Among 12 films that contain strontium, we searched for one with an electron affinity of 1.796 eV to within 0.100 eV. Each candidate was calculated in turn with PBEsol as implemented in SIESTA 5.4.2.

Earlier calculations provide the band gap for every candidate. These values are given in the following table.

\begin{tabular}{lrrr}
\hline
candidate & crystal structure & film & band gap (eV) \\
\hline
SrCuSb(11-20) & P6\_3/mmc & 8.9 Å & 0.9 \\
SrMg2Bi2(11-20) & P-3m1 & 7.2 Å & 0.5 \\
Sr2MgH5Br(10-10) & – & 9 Å, Br at the surface & 2.0 \\
SrNiO2(001) & Cmcm & 7.4 Å & 0.2 \\
SrHfO3(100) & I4/mcm & 11.4 Å & 4.0 \\
Sr2MgH5Cl(10-10) & – & 9 Å, Cl at the surface & 2.1 \\
BaSrH4(101) & P4/mmm & 14.1 Å & 1.1 \\
Sr2MgH6(10-10) & – & 9 Å, H at the surface & 2.0 \\
Sr2MgH5I(10-10) & – & 9 Å, I at the surface & 1.8 \\
Ba6Sr5Pb4S15(100) & – & 11 Å, Pb at the surface & 1.0 \\
SrF2(311) & fluorite & 5.3 Å & 5.3 \\
BaSrZr2O6(100) & I-42m & 11.6 Å & 3.4 \\
\hline
\end{tabular}

Earlier results for films that contain strontium show that those with a larger band gap mostly have a smaller electron affinity. This trend guides the choice of candidates.

Sr2MgH5I(10-10) was calculated first and gave an electron affinity of 3.166 eV. With the result above the target, we turned to SrHfO3(100), whose band gap of 4.0 eV is larger. It yielded 1.750 eV. It is therefore the crystal that was looked for. The search required two runs.